**Adjusting the strain along [010] under uniaxial stress to obtain a target uniaxial stress for Al2AsP (Pmn2_1)**

Calculations with PBEsol in VASP were used to establish the strain along [010] under uniaxial stress at which Al2AsP (Pmn2_1) attained a uniaxial stress of 1.2 GPa, with a tolerance of 0.3 GPa. The grid of settings comprised -2.4, -1.2, +1.2 and +2.4 % only.

The search began at +2.4 %, where the value was 2.7 GPa.

The value obtained so far was too high. Since more stretching needs more tensile stress, the next run used −1.2 %, which gave −1.4 GPa.

According to a linear estimate based on the last two runs, the target lay at about +1.1 %. The next run was therefore made at +1.2 %, giving 1.4 GPa.

This agreed with the target of 1.2 GPa within the tolerance, and no more runs were needed after three runs.